**Finding the pressure that gives NiPt2Ge2 (Amm2) the wanted volume per atom**

For NiPt2Ge2 (Amm2), we look for the pressure at which the volume per atom comes to 15.5 Å³, allowing 0.1 Å³ either way. We use PBE in VASP for each calculation. The available settings are 0, 2.5, 5 and 7.5 GPa, and runs can only be done at these values.

The calculation at 2.5 GPa comes first and gives 15.3 Å³.

So far the value is too low. Here some physics helps: pressure lowers the volume per atom. Following that, we try 0 GPa and get 15.6 Å³.

We have hit the target of 15.5 Å³ closely enough, so no more runs are needed. In total the search took two runs.